Calculations with PET-OMAD-S in UPET 0.3.1 serve to establish the biaxial strain in the (0001) plane at which MgZnO2 (P3m1) attains a density of 4.308 g/cm³, within 0.007 g/cm³. The available runs are restricted to the settings -2.25, -1.5, -0.75 and 0 %.

At 0 %, the first run yields 4.260 g/cm³. As the current value is too low and stretching a crystal usually lowers its density, the search moves to -1.5 %. The result there is 4.324 g/cm³. The target is bracketed by the runs at -1.5 % and 0 %. The next run, at -0.75 %, gives 4.289 g/cm³. No available setting reproduces the target of 4.308 g/cm³ within the tolerance. It lies between the results for the neighbouring settings -1.5 % and -0.75 %, of which -1.5 % is closer, with 4.324 g/cm³. Linear interpolation between the two gives about -1.16 %.

The runs described above are listed below in the order in which they were performed.

```
strain (%)  density (g/cm³)
0                     4.260
-1.5                  4.324
-0.75                 4.289
```